### HgTe (zinc blende): pressure required for a target density

At what pressure does the density of HgTe (zinc blende) come to 8.02 g/cm³, within 0.06 g/cm³? This is settled by calculations with r2SCAN in VASP. No settings other than 0, 2, 4 and 8 GPa were accessible to the calculations.

The search starts at 8 GPa, which gives 8.81 g/cm³. The value so far is too high. Since pressure raises the density, the next setting is 4 GPa, which gives 8.31 g/cm³. By a linear estimate from the last two runs, the target lies at about 1.7 GPa. The nearest setting, 2 GPa, yields 8.01 g/cm³. This falls within the tolerance, which concludes the search.